Adjusting the biaxial strain in the (001) plane to reach a set minimum direct gap in K4AlCuF8 (C2/m)

The biaxial strain in the (001) plane at which the minimum direct gap of K4AlCuF8 (C2/m) attains 1.968 eV, within 0.009 eV, was located by means of PBEsol+D3(BJ) calculations in SIESTA 5.4.2. The geometries were taken from earlier relaxations performed with PBEsol. Runs are available at -3, -2, -1 and 0 % and at no other settings.

At −2 %, the initial run gave a value of 1.900 eV. The result lies below the target. To establish the trend, a second point was calculated at 0 %, giving 1.780 eV. The last two results, joined by a straight line, point to about −3.1 %. A calculation at the nearest available setting, −3 %, gave 1.962 eV. With this value inside the tolerance, the search was concluded.